The goal is a bulk modulus of 130.23 GPa, within 5.00 GPa. There are 11 crystals of four elements to choose from, and each is calculated with PBE in the unnamed plane-wave code only when needed.

For each candidate, the formation energy was obtained in earlier calculations. The values are collected here.

| candidate | formation energy (eV/atom) |
|---|---|
| LaAgBiSb (P4/nmm) | -0.694 |
| Ge4Te2SeS (P2/m) | -0.120 |
| BaMnBiSb (I4/mmm) | -0.521 |
| Ga4SbAs2P (P-42m) | -0.285 |
| HfTiNi2O6 (R3) | -2.139 |
| Mg2Cd4TeS5 (P3m1) | -0.814 |
| HfTi2PbO6 (P4/mmm) | -2.319 |
| Cs2RbGe3I9 (P-3m1) | -0.939 |
| Na2Au2GePb (Cm) | -0.279 |
| ScGaAu2S4 (P-3m1) | -0.810 |
| Y2Sc3GaN6 (R3) | -1.399 |

To pick the next candidate, we use a trend seen in earlier results for crystals of four elements: a higher formation energy mostly comes with a lower bulk modulus.

1. The search begins with HfTi2PbO6, whose bulk modulus is 162.34 GPa.
2. The result is too high, so the search moves to a higher formation energy. For HfTiNi2O6, with -2.139 eV/atom, the value is 164.51 GPa.
3. The result for HfTiNi2O6 moved away from the target, against the rule of thumb, so formation energy is not all that counts. The search goes on. With the value above the target, Y2Sc3GaN6 is chosen for its higher formation energy of -1.399 eV/atom. It yields 130.87 GPa.

The search among the candidates therefore ends with this crystal, whose result lies within the tolerance.